# Thickness of a film with (10-10) faces needed for the target minimum direct gap of AlP (wurtzite)

We look for the thickness of a film with (10-10) faces at which AlP (wurtzite) has a minimum direct gap of 2.35 eV, within 0.01 eV. All runs use r2SCAN in VASP. At present, runs can be done only at 6.7, 10, 13.4 and 16.7 Å.

Run 1 at 6.7 Å gives 2.60 eV.

Result of the first run: too high, at the end of the range of settings. The search therefore continues on the one remaining side, with 13.4 Å, which gives 2.32 eV.

Between 6.7 Å and 13.4 Å lies the target, so we run at 10 Å. It gives 2.35 eV.

This meets the target: 10 Å, with 2.35 eV, after three runs.